Among 13 carbon interstitials in crystals that contain aluminium, one is sought with a defect formation energy of 1.389 eV, within 0.100 eV. Since each defect formation energy must be calculated with MACE-MPA-0 in MACE 0.3.16, the candidates are taken one by one.

For each candidate, the maximum shift of a host atom has already been calculated. These values are collected in the following table.

| candidate | crystal structure | defect | max. shift of a host atom (Å) |
|---|---|---|---|
| Al6Co3NiRu2 | Pmmm | C interstitial, cell of 25 atoms | 0.4 |
| Al7Ni | I4/mmm | C interstitial, cell of 33 atoms | 0.1 |
| ScAl2 | cubic Laves | C interstitial, cell of 25 atoms | 0.3 |
| TaAl10Cu | R-3 | C interstitial, cell of 37 atoms | 0.1 |
| Al2Cu | C2/m | C interstitial, cell of 37 atoms | 0.2 |
| TiAl6W | P4/mmm | C interstitial, cell of 33 atoms | 0.2 |
| Al2Pt | antifluorite | C interstitial, cell of 25 atoms | 0.4 |
| Al3Rh2Ir | Cmmm | C interstitial, cell of 25 atoms | 0.4 |
| Cr4AlCuS8 | F-43m | C interstitial, cell of 29 atoms | 0.9 |
| LaAlGe | P-6m2 | C interstitial, cell of 25 atoms | 0.2 |
| Ti3Ta3Al2C4 | P3m1 | C interstitial, cell of 49 atoms | 0.2 |
| Ti2AlN | P6_3/mmc | C interstitial, cell of 33 atoms | 0.1 |
| AlNi | R-3m | C interstitial, cell of 33 atoms | 0.2 |

Among carbon interstitials in crystals that contain aluminium, a larger maximum shift of a host atom has mostly been found together with a higher defect formation energy in earlier results. The search makes use of this.

Starting with the C interstitial in Al3Rh2Ir, the defect formation energy is found to be 4.060 eV. Since the value lies above the target, the C interstitial in Al7Ni follows, with its smaller maximum shift of a host atom of 0.1 Å. It yields 0.943 eV. The value is below the target, which points to a larger maximum shift of a host atom. Accordingly, the C interstitial in Al2Cu (maximum shift of a host atom 0.2 Å) is calculated and gives 1.025 eV. Too low. We move to a larger maximum shift of a host atom and take the C interstitial in ScAl2, whose maximum shift of a host atom is 0.3 Å. The result is 1.420 eV. The result falls within the tolerance, and the search among the crystals stops here after four runs.